### Adjusting pressure to reach a target volume per atom in Ti2CuAuSi4 (P-4m2)

The task is to find the pressure that brings the volume per atom of Ti2CuAuSi4 (P-4m2) to 13.191 Å³ within 0.060 Å³. To this end, calculations were performed with r2SCAN in the unnamed code. Runs are possible at 0, 5, 10 and 15 GPa and at no other settings.

The initial run was made at 0 GPa and produced 14.441 Å³.
It is established that pressure lowers the volume per atom. Given that the value so far is too high, the next setting to examine is 5 GPa, and its result is 13.958 Å³.
A straight line through the last two runs reaches the target at about 12.9 GPa. The nearest available setting is 15 GPa, which gave 13.196 Å³.
This value agrees with the target of 13.191 Å³ within the tolerance, and the search ends here.